### Finding the biaxial strain in the (001) plane that sets the volume per atom of Ge2Bi2Te5 (Cm)

Which biaxial strain in the (001) plane brings the volume per atom of Ge2Bi2Te5 (Cm) to 30.25 Å³? We accept results within 0.06 Å³. Each run is done with the unnamed plane-wave code at the PBEsol level. Only the settings -2.4, -1.6, -0.8 and 0 % are available for runs.

We start at 0 %. The result is 31.33 Å³.

So far the result is too high. From physics, stretching a crystal usually gives it more volume. The next setting is chosen on the side this points to. -1.6 % gives 30.59 Å³.

A linear estimate from the last two points puts the target near -2.34 %. We run -2.4 %, the closest setting. It gives 30.22 Å³.

That is within the tolerance of the target. The search ends here.